## Matching a target volume per atom within crystals of space group P-3m1

The study searches 10 crystals of space group P-3m1 for one with a volume per atom of 13.586 Å³, within 0.600 Å³. We compute the volume per atom for one candidate after another, using PET-OMat-S in UPET.

We start from the mean atomic mass, which the table gives for each candidate.

| candidate | mean atomic mass (u) |
|---|---|
| Na2PtC2 | 53 |
| Hf6CN5 | 96 |
| Mn2CdSiO6 | 35 |
| Bi2SbSe3 | 129 |
| LaAl2BiO6 | 50 |
| Cs2MnCoI6 | 114 |
| NiPd | 83 |
| Sc2TiRu3 | 73 |
| Ni2Pd | 75 |
| Hg2PbSe2S | 133 |

The choice follows a trend in earlier results for crystals of space group P-3m1: a higher mean atomic mass usually comes with a larger volume per atom.

The first candidate is Na2PtC2, and its volume per atom comes out as 18.690 Å³. Since the value lies above the target, we choose a lower mean atomic mass and calculate Mn2CdSiO6 (35 u), which gives 11.485 Å³. A linear estimate from the last two results suggests a mean atomic mass of about 40 u. Among those left, LaAl2BiO6 is nearest, at 50 u. Its result is 13.476 Å³. With this result the search finds its crystal and stops after three runs.